# Which of the crystals of three elements has the onset of strong absorption we need

Here is the search for an onset of strong absorption of 2.63 eV, within 0.06 eV, among 9 crystals of three elements. The onset of strong absorption was calculated for one candidate at a time, with r2SCAN+rVV10 in VASP. Earlier calculations already give us the band gap for every candidate, listed here:

| candidate | structure | band gap (eV) |
|---|---|---|
| ScFeO3 | P4mm | 1.780 |
| Al2PN | Amm2 | 0.587 |
| PdGeO3 | C2/m | 0.837 |
| In2Ge2O5 | P-3m1 | 0.459 |
| Ga2TeS2 | I4_1md | 2.424 |
| SnPb5O8 | P-1 | 2.828 |
| Ge3SnO6 | R3 | 3.203 |
| Ga2PN | Amm2 | 0.175 |
| PdGeS3 | C2/m | 1.315 |

I chose candidates with one trend in mind: in earlier results for crystals of three elements, those with a larger band gap tend to have a higher onset of strong absorption. The first candidate was SnPb5O8, with an onset of strong absorption of 3.04 eV. Since the result is above the target, I picked Ga2TeS2, whose band gap is smaller, at 2.424 eV. It came out at 2.86 eV. Drawing a straight line through the two latest results gives about 1.908 eV for the band gap. ScFeO3, at 1.780 eV, is the nearest of the remaining crystals, and its result was 2.60 eV. So this is the crystal in question, and the search ended after three runs.